Adjusting strain along [0001] under uniaxial stress to reach a set band gap for K2SeO (P6_3mc)

This section looks for the strain along [0001] under uniaxial stress at which the band gap of K2SeO (P6_3mc) is 1.33 eV, within 0.01 eV. All runs use r2SCAN+D4 in VASP. All calculations start from structures relaxed with LDA. The accessible settings are limited to -1.6, -0.8, 0, +0.8 and +1.6 %, and no intermediate values can be run.

The first run, at 0 %, gives 1.36 eV.

A second run at −1.6 % is needed, as the value is too high and one point does not show the direction. It gives 1.41 eV.

From a linear estimate through the last two runs, the target lies near +0.96 %. The run at +0.8 %, the closest available, gives 1.33 eV.

The search is complete, since this value is within the tolerance.